## Static permittivity of Y2ScAlO6 (P-6m2) as a function of pressure

For Y2ScAlO6 (P-6m2), the pressure that gives a static permittivity of 18.6 within 0.1 is determined with PBEsol, using VASP 6.6.1. Only the settings 0, 3, 6 and 9 GPa are available for runs.

A first run is made at 9 GPa and gives 16.8. 3 GPa was chosen next and gave 17.9. It was selected because the first run, made at an extreme setting, gave a value that was too low, which leaves only the settings on one side. The last two runs, joined by a straight line, point to about -0.8 GPa. The nearest setting that can be used is 0 GPa, where 18.6 is found. The target of 18.6 is thereby met within the tolerance. No further runs are needed.